**Selection among crystals that contain germanium by band gap**

Candidates: 14 crystals that contain germanium. The band gap of each is calculated in turn with PBE0@PBE in GPAW until one reaches 6.54 eV within 0.10 eV. The geometries used here come from an earlier relaxation with PBE.

Each candidate's mean atomic mass is available in advance, as listed:

```
candidate    structure  mean atomic mass (u)
CdSiGeSnO7          P1                 40.35
HfGeO4           P-4m2                 52.52
Ge2SnO6             C2                 40.00
SiGeSnS6            Cc                 45.75
SiGeO4            Fmmm                 27.45
GeO2            P6_222                 34.88
GeSe2            I-42d                 76.86
Si6GeSn             P1                 44.98
Si2GeSnO8         P2/m                 31.29
SiGe5N8             Pm                 35.95
NaAgGeO3          Pmm2                 41.91
Si2GeSn2CN8         Pm                 35.02
HfGeSn2O8         Immm                 51.38
GeO2                Cc                 34.88
```

The choice of candidate follows a trend seen in earlier results for crystals that contain germanium. There, a higher mean atomic mass mostly comes with a smaller band gap.

First run: Ge2SnO6, giving 5.01 eV. Since the value falls short of the target, SiGeO4 is chosen next for its lower mean atomic mass of 27.45 u. Result: 6.56 eV. The target of 6.54 eV is met by this crystal, and the search stops here.